The change in volume per atom of AgAsSe2 (R-3m) depends on the pressure. We look for the pressure at which it equals -2.23 %, within 0.10 %. All runs use PBE in SIESTA 5.4.2. Runs are possible only at the settings 0.5, 1, 1.5 and 2 GPa.

A first calculation at 2 GPa yields -2.90 %.

A first result below the target at the outermost setting leaves only one direction open. The search therefore turns to 1 GPa and finds -1.49 %.

A linear estimate from the last two runs gives about 1.52 GPa. The nearest setting we can use is 1.5 GPa. There the value is -2.28 %.

The value matches the target within the tolerance. The search is complete after three runs.